**Screening crystals that contain carbon for a given bulk modulus**

Problem: which of 9 crystals that contain carbon has a bulk modulus of 171.98 GPa within 9.00 GPa? The bulk modulus is calculated one candidate at a time with MACE-MPA-0 in MACE 0.3.16.

The table lists the volume per atom of each candidate as obtained in earlier calculations.

```json
[
  {"candidate": "Hf4CN", "structure": "I-4m2", "volume per atom (Å³)": 15.89},
  {"candidate": "HfCrC2", "structure": "R-3m", "volume per atom (Å³)": 10.17},
  {"candidate": "MgSiSeC", "structure": "R3m", "volume per atom (Å³)": 18.81},
  {"candidate": "TaNb3C4", "structure": "Imm2", "volume per atom (Å³)": 11.76},
  {"candidate": "HfTi2CN2", "structure": "P3m1", "volume per atom (Å³)": 10.56},
  {"candidate": "Co2C", "structure": "Pnnm", "volume per atom (Å³)": 9.15},
  {"candidate": "Zr2Ta3C5", "structure": "C2/m", "volume per atom (Å³)": 11.85},
  {"candidate": "Si3Ge2Sn3C4", "structure": "Cm", "volume per atom (Å³)": 16.73},
  {"candidate": "Hf5P4C", "structure": "R-3m", "volume per atom (Å³)": 16.53}
]
```

In earlier results for crystals that contain carbon, the bulk modulus mostly falls as the volume per atom rises: a larger volume per atom goes with a lower bulk modulus. The candidates are chosen accordingly. The first run, on TaNb3C4, yields 321.78 GPa. The result exceeds the target. The next candidate has a larger volume per atom: Si3Ge2Sn3C4 (16.73 Å³), giving 98.88 GPa. From a straight line through the two latest results, the volume per atom sought is about 15.10 Å³, so Hf4CN, whose volume per atom of 15.89 Å³ is nearest among those remaining, is calculated next. It gives 170.26 GPa. The tolerance is met, and this crystal is the one looked for. The search took three runs.